To find which of 8 crystals of the Cu3Au type has a Fermi velocity of 14.42 ×10⁵ m/s within 0.40 ×10⁵ m/s, candidates are calculated singly with HSE06 in VASP 6.6.1.

Earlier calculations give the mean nearest-neighbour distance for every candidate, as listed below.

| candidate | mean nearest-neighbour distance (Å) |
|---|---|
| AlPd3 | 2.74 |
| CdAg3 | 2.96 |
| InAg3 | 2.98 |
| Ni3Sn | 2.61 |
| AlPt3 | 2.74 |
| ZnAg3 | 2.88 |
| Ag3Hg | 2.98 |
| TiAl3 | 2.80 |

Earlier results for crystals of the Cu3Au type show that those with a larger mean nearest-neighbour distance mostly have a higher Fermi velocity. This trend guided the choice of candidates. For TiAl3, the first candidate, the Fermi velocity comes out as 6.40 ×10⁵ m/s. This is too low, so a crystal with a larger mean nearest-neighbour distance is next: InAg3, at 2.98 Å. It gives 14.53 ×10⁵ m/s. The crystal matches the target of 14.42 ×10⁵ m/s. The search ends after two runs.